For AlGa4As5 (I-4), the biaxial strain in the (001) plane is sought at which the mean nearest-neighbour distance comes to 2.457 Å, with a tolerance of 0.001 Å. The runs are PBEsol calculations performed in CP2K. Calculations can be carried out only at -2.4, -1.6, -0.8 and 0 %.

Starting at −2.4 %, the calculation returns 2.450 Å. The current value is too low. It is known that stretching a crystal usually moves its atoms apart. The search therefore moves to −1.6 %, which yields 2.457 Å. The target, 2.457 Å, is thus reached within the tolerance after two runs.